### Screening crystals of space group Cccm for a given band gap

One candidate at a time, PBE calculations in VASP give the band gap of 9 crystals of space group Cccm, until one reaches 2.2 eV within 0.1 eV.

Known from earlier work, the formation energy of each candidate is shown below.

| candidate | formation energy (eV/atom) |
|---|---|
| Sc2GeTe4 | -0.797 |
| YSc2AlN4 | -1.497 |
| SrIn2S4 | -1.039 |
| Y2ScInN4 | -1.219 |
| SnBi2Te4 | -0.147 |
| SrAl3Ga | -0.272 |
| ScInGeTe4 | -0.446 |
| ScGeSbTe4 | -0.380 |
| SrAl2S4 | -1.466 |

For crystals of space group Cccm, previous calculations show a trend: as the formation energy rises, the band gap mostly falls. A higher formation energy therefore suggests a smaller band gap.

1. We begin with ScInGeTe4. Its band gap comes out as 0.0 eV.
2. The last value is too low. A lower formation energy points to SrAl2S4, at -1.466 eV/atom, which gives 3.9 eV.
3. The last two results, joined by a straight line, reach the target at a formation energy of about -1.021 eV/atom. Next comes SrIn2S4, the closest left at -1.039 eV/atom, which gives 2.2 eV.

Its value matches the target of 2.2 eV within the tolerance, so this is the crystal the search looked for.